A search among films with (010) faces that contain molybdenum for a chosen surface energy

Among 10 films with (010) faces that contain molybdenum, I looked for one with a surface energy of 3.3 J/m², within 0.1 J/m², calculating the surface energy with PET-MAD-S 1.6 in UPET for one candidate at a time.

For each candidate, the mean nearest-neighbour distance has been calculated previously and is given in the following table.

| candidate | crystal structure | film | mean nearest-neighbour distance (Å) |
|---|---|---|---|
| Ti3MoN2(010) | Imm2 | 6.2 Å | 2.0109 |
| W2MoSi5Ge(010) | Fmm2 | 20.4 Å | 2.5518 |
| HfMoP2(010) | Imm2 | 5.1 Å | 2.4466 |
| W3Mo2(010) | Fmmm | 6.7 Å | 2.6789 |
| Mo2AsP(010) | Pmc2_1 | 12.8 Å | 2.4209 |
| TiMo3N2(010) | Imm2 | 6.3 Å | 2.0592 |
| TaWMo(010) | Cmmm | 6.8 Å | 2.7308 |
| Mo2Si3Ge(010) | Amm2 | 4.6 Å | 2.4998 |
| NbMo5(010) | Cmmm | 4.5 Å | 2.5664 |
| WMo(010) | Cmmm | 4.5 Å | 2.5883 |

In earlier results for films with (010) faces that contain molybdenum, the mean nearest-neighbour distances and surface energies mostly rise together, a larger mean nearest-neighbour distance going with a higher surface energy. I used this when choosing among the candidates.

The search began with TiMo3N2(010), which gave 2.1 J/m².

As the value was too low, I moved to W3Mo2(010), whose mean nearest-neighbour distance of 2.6789 Å is larger. It gave 3.3 J/m².

That result identifies the crystal I was looking for, and no further candidates were examined.